I want to find, among 9 crystals of space group P4/mmm, one with an elastic constant C13 of 44.93 GPa within 6.00 GPa. Each candidate is calculated separately with MACE-MPA-0 in MACE 0.3.16. The table below shows the formation energy for every candidate, taken from earlier calculations.

| candidate | formation energy (eV/atom) |
|---|---|
| CsTlI2 | -1.1929 |
| Nb2CoRu | -0.1132 |
| TaW2Mo | -0.0780 |
| KSn2BiO6 | -1.6081 |
| Sr2AlBiO6 | -2.3183 |
| ZrVAl6 | -0.3021 |
| In2CO | -0.0173 |
| CaTiSO2 | -2.5531 |
| TaCo2Rh | -0.3467 |

In earlier results for crystals of space group P4/mmm, the elastic constant C13 is mostly higher when the formation energy is higher. This tells me which candidate to try.

1. My first choice is Sr2AlBiO6, which gives 69.34 GPa.
2. Too high. I move to a lower formation energy and choose CaTiSO2 (-2.5531 eV/atom), which gives 44.70 GPa.

The result is within the tolerance, so this is the crystal I wanted.